## Crystals of four elements: looking for a chosen Young's modulus

The question now is which of 12 crystals of four elements has a Young's modulus of 55.51 GPa, to within 6.00 GPa. I calculate the Young's modulus with SevenNet-0+D3(BJ) in SevenNet 0.13.0, one candidate at a time. For each candidate the volume per atom is already available from earlier calculations. I list them here.

| candidate | structure | volume per atom (Å³) |
|---|---|---|
| TaPbSbO6 | F-43m | 13.89 |
| MgZnSn2O6 | R3 | 11.57 |
| ZrHfGe2O8 | I-4 | 10.52 |
| VCr2AlO6 | R3 | 9.93 |
| Ga4GeSb2Te | Fmm2 | 27.80 |
| Mo2TeSeS2 | Pm | 20.01 |
| ScGaIn2O6 | R-3 | 11.93 |
| Cd4Si3GeN8 | P1 | 12.26 |
| Mg2Zn3Cd2Te7 | R3m | 31.31 |
| AlGaSbAs | P3m1 | 25.66 |
| SrZrI2O2 | P4mm | 22.63 |
| In2Cd3GeO8 | Cm | 13.86 |

Within crystals of four elements, earlier results point to a trend: the volume per atom and the Young's modulus mostly move in opposite directions. I choose the next candidate with this in mind. The first candidate is ScGaIn2O6. It gives 164.52 GPa. The result is too high. The next candidate should have a larger volume per atom, so I take SrZrI2O2, with 22.63 Å³, and obtain 57.95 GPa. This is close enough to the target of 55.51 GPa, so I stop here with this crystal after two runs.